For GaSb (zinc blende), the pressure required for a lattice parameter a of 6.0482 Å within 0.0030 Å is located by successive LDA runs in SIESTA. Calculations are available only at the following settings: 0, 0.5, 1 and 2 GPa.

At 0 GPa, the initial calculation yields 6.0840 Å.

The result so far is too high. Given that pressure usually shortens the lattice parameters, 0.5 GPa is chosen next and yields 6.0652 Å.

The linear estimate is 0.95 GPa. The nearest setting, 1 GPa, is calculated next and gives 6.0476 Å.

With this result inside the tolerance, the search concludes after three runs.